# Screening films with (11-20) faces for a target electron affinity

To find an electron affinity of 4.545 eV within 0.080 eV among 15 films with (11-20) faces, candidates are calculated one at a time with PBEsol in Quantum ESPRESSO.

Previously calculated band gaps of the candidates are given in the table below.

\begin{tabular}{lrrr}
\hline
candidate & crystal structure & film & band gap (eV) \\
\hline
AlN(11-20) & P6\_3/mmc & 13.2 Å & 2.083 \\
AlInSbN(11-20) & P3m1 & 3.9 Å & 1.507 \\
ScInO3(11-20) & P3m1 & 6.7 Å & 2.012 \\
ZnCdTe2(11-20) & – & 9 Å, Te at the surface & 1.594 \\
Zn2TeS(11-20) & R3m & 4.0 Å & 2.648 \\
ScGaN2(11-20) & R3m & 9.9 Å & 1.681 \\
Zn2BeS3(11-20) & P3m1 & 5.5 Å & 2.300 \\
ZnCd3Se2S2(11-20) & R3m & 10.3 Å & 1.461 \\
GaInBi2(11-20) & P3m1 & 6.9 Å & 0.244 \\
GaInCu2O4(11-20) & P-3m1 & 4.7 Å & 0.324 \\
AlP(11-20) & wurtzite & 9.7 Å & 1.796 \\
BaPbH6(11-20) & R-3m & 7.2 Å & 0.485 \\
Al2AsP(11-20) & R3m & 11.8 Å & 0.988 \\
Ga3In2SbAs4(11-20) & R3m & 8.4 Å & 0.923 \\
In4AsP2N(11-20) & R3m & 10.1 Å & 0.478 \\
\hline
\end{tabular}

Previous results for films with (11-20) faces link a larger band gap mostly to a smaller electron affinity, and the choice is based on this.

The first candidate, AlInSbN(11-20), gives 3.640 eV. A smaller band gap should raise the result, so In4AsP2N(11-20) (0.478 eV) is calculated next, giving 4.613 eV. This result is within tolerance of the target, so this is the crystal sought.